Calculations with MEAM, performed with LAMMPS 22 Jul 2025, are used to establish at which biaxial strain in the (0001) plane the density of AlN (wurtzite) comes to 3.299 g/cm³ within 0.005 g/cm³. The settings open to calculation are restricted to -1.2, 0, +1.2 and +2.4 %.

The starting point is 0 %, for which 3.260 g/cm³ is found. The value obtained so far is too low. Since stretching a crystal usually lowers its density, the next run is made at −1.2 %, which gives 3.300 g/cm³. Since this falls within the tolerance, the search is complete, two runs having been made. Interpolated between the runs, the setting for exactly 3.299 g/cm³ is about −1.17 %.